This section describes how I searched for the share of Mg replaced by Cd at which the mean nearest-neighbour distance of Mg3Zn5O8 (Pm) equals 2.000 Å within 0.002 Å, with calculations at the r2SCAN level in VASP. Only 0, 33.3, 66.7 and 100 % can be used as settings.

The first run, at 66.7 %, gives 1.992 Å.
The value is too low. Since one run alone does not indicate the direction, I tried 100 % next and obtained 2.001 Å.
With 2.001 Å at 100 %, the target is met after two runs.
By interpolation between the runs, the value of exactly 2.000 Å corresponds to roughly 96.3 %.